### Reaching a target volume per atom in Ba2ZrO4 (I4/mmm) by varying the strain along [110] under uniaxial stress

The task is to find the strain along [110] under uniaxial stress that brings the volume per atom of Ba2ZrO4 (I4/mmm) to 16.820 Å³, within 0.020 Å³. Each run is a rigid-ion Morse calculation in LAMMPS 22 Jul 2025. Runs are available only at -3, -1.5, 0, +1.5 and +3 %.

The first run, at 0 %, gives 17.039 Å³. So far the value is too high. We know that stretching a crystal usually gives it more volume. The search therefore moves to -1.5 %. The result is 16.928 Å³. A linear estimate from the last two runs points to about -3.0 %. The closest setting we can use is -3 %. The result there is 16.820 Å³. This meets the target within the tolerance. The search took three runs.

All runs so far are collected below in the order in which they were carried out.

| strain (%) | volume per atom (Å³) |
|---|---|
| 0 | 17.039 |
| -1.5 | 16.928 |
| -3 | 16.820 |